For 12 crystals that contain potassium, r2SCAN calculations in the unnamed plane-wave code determine the effective electron mass one crystal at a time until one matches 0.55 mₑ within 0.01 mₑ. The table below shows the band gap of each candidate, as found in earlier calculations.

```
candidate,structure,band gap (eV)
K2Na2H4SeS3,Cm,3.5
KMgBi,P4/nmm,1.0
RbKSn2O3,R-3m,1.4
KScSn2O6,P4/mmm,2.3
K4IBr2Cl,I4/mmm,4.6
KF,rock salt,6.9
Cs3KF4,Pm-3m,5.9
KNaH2SeS,Pm,3.2
K2Na2I2O,I4/mmm,2.0
K3Na3Bi2,P-6m2,0.3
KAg2Cl3,Immm,2.2
K3Ta2NbO9,P4/mmm,2.0
```

Earlier results for crystals that contain potassium show that those with a larger band gap mostly have a larger effective electron mass. This guides the choice among the candidates.

1. First, we calculate K2Na2H4SeS3 and obtain 0.37 mₑ.
2. Since the value is too low, we move to a larger band gap and calculate Cs3KF4 (5.9 eV), which yields 0.46 mₑ.
3. That is too low, so the next candidate has a larger band gap: KF, at 6.9 eV. It gives 0.55 mₑ.

This crystal reaches the target of 0.55 mₑ within the tolerance, and the search stops.